We now ask at which strain along [110] under uniaxial stress the density of MnAlFe2 (Heusler) reaches 7.241 g/cm³, to within 0.007 g/cm³, and we answer this with calculations using PBEsol in VASP. Here the choice is limited: a run can be performed at 0, +0.8, +1.6 and +2.4 %, and at no other setting.

The first run, at +0.8 %, gives 7.287 g/cm³.

To correct a value that is too high, we use the fact that stretching a crystal usually lowers its density. It points to +1.6 % as the next setting, for which we find 7.254 g/cm³.

Going on in the same direction, to +2.4 %, because the last step did not go far enough, we obtain 7.220 g/cm³.

No available setting meets the target of 7.241 g/cm³. It lies between the results for +1.6 % and +2.4 %, which are neighbours, but both miss the tolerance. Of these, +1.6 % comes closest with 7.254 g/cm³, and linear interpolation places the target at about +1.91 %.